We have 15 crystals of three elements and want one whose band gap on the k-point mesh is 2.26 eV, give or take 0.10 eV. The band gap on the k-point mesh is calculated with VASP 6.6.1 at the PBE+U level, one crystal at a time. A gap below 0.1 eV counts as zero.

We can make use of the mean atomic mass, which is known for every candidate and given in this table.

| candidate | mean atomic mass (u) |
|---|---|
| Cs3MnO3 (P2_1/c) | 71.7 |
| Mg4V2O9 (P-3c1) | 22.9 |
| Gd2Ni3Ge5 (Ibam) | 85.4 |
| Lu2Fe2O5 (Pbam) | 60.2 |
| TaFeF6 (P4_2/mcm) | 43.8 |
| CaV2F10 (C2) | 25.5 |
| MgNi2F8 (I422) | 26.7 |
| Eu5NiPb3 (P6_3/mcm) | 160.0 |
| Fe3BiF12 (Im-3m) | 37.8 |
| PrGdS3 (Cmcm) | 78.9 |
| NiSb2O4 (P4_2/mbc) | 52.3 |
| FeNiF5 (C2/c) | 29.9 |
| NaGdTe2 (Fd-3m) | 108.9 |
| EuGaSn (Cmcm) | 113.5 |
| GdRe4P12 (Im-3) | 74.9 |

Earlier results for crystals of three elements show that those with a higher mean atomic mass mostly have a smaller band gap on the k-point mesh. We use this to guide our choice. First, Fe3BiF12: the calculation gives 2.58 eV. That is too high, so we pick a crystal with a higher mean atomic mass: NiSb2O4, whose mean atomic mass is 52.3 u. It gives 2.33 eV. This is close enough, so this crystal is our answer after two runs.